A bulk modulus of 91.00 GPa, within 4.00 GPa, is the target for a search among 12 crystals that contain aluminium. The calculations use PET-OMAD-S in UPET 0.3.1, one candidate after another.

Earlier calculations give the mean nearest-neighbour distance of each candidate:

```
candidate      structure  mean nearest-neighbour distance (Å)
ScAlGa2N4             Pm                               1.9290
Al2AsP                Cm                               2.3908
Al3Ag               R-3m                               2.7861
Ti3AlN4             P3m1                               1.9391
Ti3Ta2Al11          P4mm                               2.7479
Al4Ga3In3Sb10         Pm                               2.6791
YAl2Ga3N6             Cm                               1.9270
Al3As2P             Imm2                               2.3998
Al7Sn             P4/mmm                               2.8478
Al6AsP2N3           P31m                               2.0353
La2Al2Au6SiSn       C2/m                               2.7396
Al2O3             Cmc2_1                               1.7323
```

The search is guided by a trend seen in earlier results for crystals that contain aluminium: where the mean nearest-neighbour distance is larger, the bulk modulus is mostly lower. For the first candidate, Ti3Ta2Al11, the bulk modulus comes out as 112.77 GPa. Too high, so the search moves to a larger mean nearest-neighbour distance. The choice is Al7Sn, with 2.8478 Å, which gives 70.65 GPa. A linear estimate from the last two results points to a mean nearest-neighbour distance of about 2.7995 Å. The closest remaining candidate is Al3Ag, at 2.7861 Å, which gives 88.33 GPa. The result lies within the tolerance, so this crystal is the one sought. The search took three runs.